I used PBEsol in VASP to find which of 11 crystals that contain zinc reaches a density of 5.048 g/cm³. The tolerance was 0.200 g/cm³, and each run covered one candidate. The candidates and their known mean atomic mass:

```
candidate                 mean atomic mass (u)
LaZn5 (P6/mmm)                              78
ZnF2 (Pnnm)                                 34
ZnCd7S8 (P3m1)                              69
KZnF3 (cubic perovskite)                    32
ZnIr (WC type)                             129
K4Mg3ZnF12 (P-1)                            26
Zn3SnO (Pm-3m)                              66
Li2ZnSiSe4 (I-4)                            53
Zn15Ni4 (P-1)                               64
ZnSe (P4/nmm)                               72
K2MgZnF6 (P1)                               28
```

Earlier results tell us something about crystals that contain zinc. When the mean atomic mass is higher, the density is mostly higher too. I relied on that.

The first candidate is K4Mg3ZnF12. Its density comes out as 3.388 g/cm³. The result is below the target. I moved to a crystal with a higher mean atomic mass, ZnF2 with 34 u. It comes out at 4.916 g/cm³. That matches the target of 5.048 g/cm³. The search ends with this crystal, after two runs.